Among 13 crystals that contain oxygen, we seek one whose effective hole mass is 1.778 mₑ, to within 0.200 mₑ. Each candidate is calculated in turn with AM05, using SIESTA. It should be mentioned that the crystal structures had been relaxed with r2SCAN before these values were calculated.

For each candidate, the band gap has already been calculated. The table gives these values.

```
candidate    structure  band gap (eV)
NbAlPb2O6         Amm2           1.44
ZrTiSnPb3O9         Cm           2.56
SrTiBi2O6          R32           0.82
WSnO4            P2_13           3.60
Ti2MnNiO6           R3           0.40
Ba3Ta2SnO9    P6_3/mmc           2.26
Ba2ZnGe2O7     P-42_1m           3.39
Ba2MgGe2O7     P-42_1m           3.80
Sr2InPO6        P4/mmm           0.37
Ti2SnPb3O9          Cm           2.32
KScHf2O6          Amm2           3.36
Zn6Al3GaO12         Cm           1.70
ZnAl3GaCdO8        R3m           2.95
```

Earlier results for crystals that contain oxygen show that those with a larger band gap mostly have a larger effective hole mass as well. This guides the choice of the next candidate.

We begin with Zn6Al3GaO12, for which the calculation gives 1.266 mₑ. As the result is too low, we proceed to Ba3Ta2SnO9, whose band gap of 2.26 eV is larger. The calculation gives 0.876 mₑ. For Ba3Ta2SnO9, the value moved away from the target rather than toward it. The band gap is therefore not the only factor, and the search goes on. As the result is too low, we proceed to ZnAl3GaCdO8, whose band gap of 2.95 eV is larger. The calculation gives 0.979 mₑ. The value lies below the target, which points to a crystal with a larger band gap. For Ba2ZnGe2O7, with 3.39 eV, the result is 3.284 mₑ. From a linear estimate based on the last two results, the target should lie at a band gap of about 3.10 eV. The nearest candidate left is KScHf2O6 (3.36 eV), which gives 1.753 mₑ. This crystal is therefore the one sought, and the search ends here.